Screening crystals of space group P-31m to match a target band gap

Which of 10 crystals of space group P-31m had a band gap of 3.994 eV, within 0.100 eV? To find out, we calculated the band gap of one candidate at a time, using PBE0@PBE in GPAW 26.7.0. All structures had been relaxed with PBEsol before we ran the calculations described here.

The mean atomic mass of each candidate was known beforehand and is listed below.

```
candidate   mean atomic mass (u)
SrSb2O6                    47.46
BaSb2O6                    52.98
BaCaSb4O12                 47.58
SrBi2O6                    66.84
SnSb2O6                    50.91
SrAs2O6                    37.05
Li2ZrF6                    24.34
CdSb2O6                    50.21
PbSb2O6                    60.75
CaSb2O6                    42.18
```

We used a trend seen in earlier results for crystals of space group P-31m: those with a higher mean atomic mass mostly had a smaller band gap. This guided which candidate we picked.

The first candidate was SrAs2O6, and its band gap came out as 6.086 eV.

The result was above the target. We therefore picked BaCaSb4O12, with a higher mean atomic mass of 47.58 u, and got 5.426 eV.

We were above the target. Following the rule of thumb, we tried SnSb2O6, whose mean atomic mass of 50.91 u is higher. The result was 2.598 eV.

We drew a straight line through the last two results. It reached the target at a mean atomic mass of about 49.27 u, so we took CdSb2O6, the closest remaining candidate at 50.21 u. It gave 4.038 eV.

The value lay within the tolerance, so this crystal was the one, and the search was complete after four runs.